We have 12 crystals that contain phosphorus and want one with a band gap of 0.91 eV, within 0.06 eV. The band gap is calculated for one candidate at a time, with rev-vdW-DF2 using CP2K. The crystal structures were relaxed beforehand with PBEsol, a different method from the one used for these values. The mean atomic mass is already known for every candidate and is listed in the table below.

```
candidate    structure  mean atomic mass (u)
SnPBr               Cm                 76.53
Al2GaAs2P         Imm2                 50.75
Ga2AsP            Ima2                 61.34
K4Mg4Sb3P         I4mm                 54.16
Ga2In3As2P3       Imm2                 72.67
Al5GaAs4P2          Cm                 47.19
LaPd2P2         I4/mmm                 82.74
GaAlP2          Pmc2_1                 39.66
CuPd5As2P2        Fmm2                 80.74
AlGaIn3P5         Imm2                 59.60
Ga5Sb2AsP2          Cm                 72.90
In5As4P            I-4                 90.48
```

In earlier results for crystals that contain phosphorus, the mean atomic mass and the band gap have mostly moved in opposite directions, so that a higher mean atomic mass usually means a smaller band gap. We follow this pattern when choosing the next candidate. The first candidate is CuPd5As2P2, with a band gap of 0.00 eV. That is too low, so the next candidate should have a lower mean atomic mass: AlGaIn3P5, at 59.60 u. It gives 1.08 eV. A straight line through the last two results puts the target at a mean atomic mass of about 62.93 u. Of the remaining candidates, Ga2AsP comes nearest, with 61.34 u, and gives 0.91 eV. That is close enough to 0.91 eV, and the search ends with this crystal.